Goal: find the biaxial strain in the (001) plane at which the volume per atom of BaSrTi2O6 (P4/mmm) reaches 12.043 Å³, within 0.020 Å³. Calculations with PBEsol in VASP answer this. Calculations are available at -0.8, 0, +0.8 and +1.6 % and at no other settings.

At 0 % the result is 12.178 Å³.
Current result too high, and stretching a crystal usually gives it more volume, so the search moves to -0.8 %. Result: 12.047 Å³.
This is within the tolerance, so the search ends.